This section looks for the pressure at which the mean nearest-neighbour distance of TiSiO4 (F-43m) comes to 1.6326 Å (to within 0.0010 Å). The calculations use rigid-ion Morse in LAMMPS. Only the settings 0, 1.5, 3 and 6 GPa are available for calculation.

We begin at 3 GPa, which gives 1.6258 Å. As things stand the result is too low. We know that pressure usually brings the atoms closer together, and this points towards 1.5 GPa. That setting gives 1.6324 Å. This is within the tolerance of the target, and the search is complete.